**Solution: a crystal among crystals with the rock-salt structure that contain sulfur with a set longitudinal speed of sound**

The task is to find, among 8 crystals with the rock-salt structure that contain sulfur, one whose longitudinal speed of sound is 4.53 km/s to within 0.06 km/s. Each candidate is calculated separately with r2SCAN in the unnamed code.

For each candidate the mean nearest-neighbour distance is already known from earlier calculations:

| candidate | mean nearest-neighbour distance (Å) |
|---|---|
| GeS | 2.697 |
| PbS | 2.987 |
| YS | 2.763 |
| ScS | 2.604 |
| LaS | 2.944 |
| CdS | 2.727 |
| CeS | 2.843 |
| BaS | 3.213 |

For crystals with the rock-salt structure that contain sulfur, earlier results show that mean nearest-neighbour distance and longitudinal speed of sound mostly move in opposite directions: a larger mean nearest-neighbour distance usually means a lower longitudinal speed of sound. The choice follows from this.

First, GeS is calculated. The result is 5.56 km/s. Since the value is too high, we choose CeS, whose mean nearest-neighbour distance is larger, at 2.843 Å. Its result is 5.14 km/s. A straight line through the last two results puts the target at a mean nearest-neighbour distance of about 3.055 Å. Among the remaining candidates, PbS comes nearest, with 2.987 Å, and gives 3.66 km/s. A linear estimate based on the last two results points to a mean nearest-neighbour distance of about 2.902 Å. We take LaS, whose mean nearest-neighbour distance of 2.944 Å is closest among those left, and get 5.04 km/s. Across four runs, no crystal was found that meets the requirement. The reasoning is as follows: the rule and the results gathered so far point to a mean nearest-neighbour distance between 2.944 Å and 2.987 Å, but none of the candidates still untried has a value in that window. The closest result was obtained for LaS, namely 5.04 km/s.